### Biaxial strain in the (0001) plane as a control on the density of HfSe2 (CdI2 type)

Which biaxial strain in the (0001) plane gives HfSe2 (CdI2 type) a density of 7.853 g/cm³, within 0.020 g/cm³, is the question here, and calculations with PBE+D3(BJ) in GPAW settle it. We restrict the runs to -1.5, -0.75, 0, +0.75 and +1.5 %, and no intermediate settings are computed.

We begin at 0 % and obtain 7.704 g/cm³. The current result is too low, and stretching a crystal usually lowers its density. The next run therefore uses −1.5 % and yields 7.897 g/cm³.

With the target enclosed by −1.5 % and 0 %, the search moves to −0.75 % in between and finds 7.799 g/cm³. The neighbouring settings −1.5 % and −0.75 % give results on either side of 7.853 g/cm³, but neither falls within the tolerance. The closer of the two is −1.5 %, with 7.897 g/cm³. A straight line between the two results reaches the target at about −1.16 %.